Matching a target formation energy within crystals that contain aluminium

The question is which of 12 crystals that contain aluminium reaches a formation energy of −0.447 eV/atom within 0.100 eV/atom. Each candidate gets its own vdW-DF-cx calculation in SIESTA.

Earlier calculations give the following mean nearest-neighbour distance for the candidates:

| candidate | mean nearest-neighbour distance (Å) |
|---|---|
| Y2ScAlN4 (Cmmm) | 2.2410 |
| AlGaO3 (Cm) | 1.8409 |
| AlCuS2 (I-42d) | 2.2900 |
| ZnAl4CdO8 (F-43m) | 1.9523 |
| AlTlSb2 (P-4m2) | 2.7549 |
| Al2CuAgO4 (P-6m2) | 1.9275 |
| AlCu6Ge (Pmm2) | 2.5751 |
| AlGaPN (P3m1) | 2.0539 |
| AlIn4Sb4As (R3m) | 2.7428 |
| LaAl2BiO6 (P4_2/mcm) | 2.0272 |
| Zr3Al2W3C4 (P3m1) | 2.2905 |
| Al4SnC2 (R3m) | 2.1667 |

The choice is guided by earlier results for crystals that contain aluminium, where a larger mean nearest-neighbour distance has mostly come with a higher formation energy. The first run, on Al4SnC2, gives 0.095 eV/atom. Too high, so I move to a smaller mean nearest-neighbour distance and pick LaAl2BiO6 (2.0272 Å). The result is −3.033 eV/atom. The last two results define a straight line that reaches the target at a mean nearest-neighbour distance of about 2.1425 Å. Of the candidates not yet calculated, AlGaPN (2.0539 Å) is closest, and its result is −0.488 eV/atom. This is the crystal I was looking for.